Reaching a set density in In3Ni2Au (Cccm) by adjusting the pressure

Which pressure brings the density of In3Ni2Au (Cccm) to 10.400 g/cm³, give or take 0.030 g/cm³? The answer comes from PBEsol calculations in GPAW 26.7.0. At present, the runs are limited to 0, 2.5, 5 and 7.5 GPa.

At 0 GPa, the starting run gives 9.825 g/cm³.

So far the result is too low, and pressure raises the density. This points to 5 GPa as the next setting. It gives 10.224 g/cm³.

Following a straight line through the last two points, the target should be reached near 7.2 GPa. At 7.5 GPa, the closest available setting, the result is 10.403 g/cm³.

That result is close enough to 10.400 g/cm³, and the search stops after three runs.

The table below lists every run described above, in the order in which they were made.

| pressure (GPa) | density (g/cm³) |
|---|---|
| 0 | 9.825 |
| 5 | 10.224 |
| 7.5 | 10.403 |